Question: at which uniaxial strain along z does the pressure of GaP (zinc blende) reach 0.9 GPa, within 0.2 GPa? Calculations with PBEsol in the unnamed plane-wave code are used to find out. Runs can be done only at -3, -2.5, -1, -0.5, +1, +1.5, +2, +2.5 and +3 %.

First run at +1 %: −0.8 GPa. So far the value is too low. Known from physics: stretching a crystal lowers the pressure in it. Next run uses −0.5 % and gives 0.4 GPa. A straight line through the last two runs reaches the target at about −1.12 %. The nearest available setting is −1 %, which gives 0.9 GPa. Target reached, and the search ends after three runs.

Below are the runs, in the order they were done.

```
strain (%),pressure (GPa)
1,-0.8
-0.5,0.4
-1,0.9
```